The electron affinity of films that contain gallium: locating a target value

Which crystal has an electron affinity of 2.56 eV, within 0.05 eV? There are 14 films that contain gallium to choose from. We calculate the electron affinity for one at a time, with PBE in VASP. We already know the band gap of every candidate from earlier calculations. The values are as follows.

| candidate | crystal structure | film | band gap (eV) |
|---|---|---|---|
| Al2GaAs3(100) | Imm2 | 4.1 Å | 1.822 |
| CsGaS2(001) | C2/c | 11.0 Å | 2.642 |
| Al2GaAs2P(010) | Imm2 | 6.0 Å | 0.490 |
| GaIn2P3(100) | I-4m2 | 4.1 Å | 1.499 |
| GaN(10-10) | wurtzite | 8.4 Å | 1.484 |
| GaIn2As2P(100) | Imm2 | 4.2 Å | 1.612 |
| Ga3SbP2(110) | – | 12 Å, Sb at the surface | 0.253 |
| GaAs(110) | zinc blende | 10.2 Å | 0.844 |
| Ga4InP5(100) | Imm2 | 7.9 Å | 1.322 |
| Al3Ga2As5(11-20) | R3m | 8.1 Å | 1.104 |
| Ga5SbP4(100) | Imm2 | 6.0 Å | 0.440 |
| Al3GaIn2N6(10-10) | P31m | 14.8 Å | 1.274 |
| GaInP2(11-20) | R3m | 4.1 Å | 1.909 |
| Ga3InO6(0001) | – | 9 Å, In at the surface | 1.660 |

Among films that contain gallium, a larger band gap mostly goes with a smaller electron affinity. This is known from earlier results, and it guides our choice.

For GaInP2(11-20), the first candidate, we get 3.62 eV.

The value exceeds the target. Next is CsGaS2(001), with a larger band gap, namely 2.642 eV. The calculation gives 2.59 eV.

The search ends here, since this crystal is the one we looked for.